The search concerned 9 crystals of space group I4_1/amd. A minimum direct gap of 3.490 eV, with a tolerance of 0.080 eV, was to be found, and the candidates were calculated one at a time at the PBE level with VASP 6.6.1.

From earlier calculations, the following values of volume per atom are available for the candidates.

| candidate | volume per atom (Å³) |
|---|---|
| NaReS4 | 29.15 |
| YGaN2 | 12.69 |
| ScAsO4 | 12.01 |
| CaCu2O2 | 13.64 |
| ZnCdF4 | 12.36 |
| BaCu2O2 | 16.98 |
| BiNO4 | 12.54 |
| Cu2PbO2 | 15.59 |
| SrCu2O2 | 15.20 |

Among crystals of space group I4_1/amd, a larger volume per atom has mostly been found together with a smaller minimum direct gap in earlier results. The choice of the next candidate is guided by this.

For BaCu2O2, calculated first, the result was 1.423 eV.

Since the last result was too low, a candidate with a smaller volume per atom was taken. For ScAsO4 (12.01 Å³), 3.516 eV was obtained.

This crystal meets the tolerance and is recorded as the result of the search, which required two runs.